The aim was to identify, among 12 crystals of space group P3m1 that contain selenium, a crystal whose minimum direct gap is 1.56 eV to within 0.07 eV, with each candidate calculated in turn by mBJ in VASP 6.6.1. All calculations were carried out on structures that had been relaxed beforehand using PBEsol. For every candidate, the mean atomic mass was available beforehand and is given below.

| candidate | mean atomic mass (u) |
|---|---|
| Mg4Te2SeS | 57.93 |
| ZnSnTeSe | 97.67 |
| ZnCdTeSe | 96.09 |
| Cd4Te2SeS | 101.98 |
| ZnBe3Se2S2 | 39.31 |
| Zn2CdTeSe2 | 88.12 |
| Mg2Zn3CdSe6 | 69.25 |
| Pb2TeSe | 155.24 |
| MgHgSe2 | 95.71 |
| ZnBeTeSe | 70.24 |
| CdHg2Se3 | 125.08 |
| HgPbSeS | 129.71 |

The choice among the candidates is guided by earlier results for crystals of space group P3m1 that contain selenium, in which a higher mean atomic mass mostly came with a smaller minimum direct gap. The first candidate is Mg4Te2SeS, with a calculated minimum direct gap of 2.90 eV. As the result is too high, ZnSnTeSe was taken next because of its higher mean atomic mass, 97.67 u, and it gives 1.59 eV. Since this lies within the tolerance, this crystal is the one that was looked for, and two runs were needed in all.